# Tuning the strain normal to the plane of LaGdO3 (P3m1) by biaxial strain in the (0001) plane

To establish the biaxial strain in the (0001) plane at which the strain normal to the plane of LaGdO3 (P3m1) equaled -1.207 % to within 0.200 %, a series of PBE calculations was run in VASP. Only the settings -2, -1, +1 and +2 % were available for the calculations.

We started at -2 % and obtained 2.281 %. It is known that a crystal that is stretched in a plane usually gets thinner across it. As the current value was too high, -1 % was tried next and yielded 1.142 %. A linear estimate from the last two runs placed the target near +1.1 %. The run at +1 %, the closest available setting, yielded -1.157 %. The target of -1.207 % was thus met within the tolerance, and no further runs were made.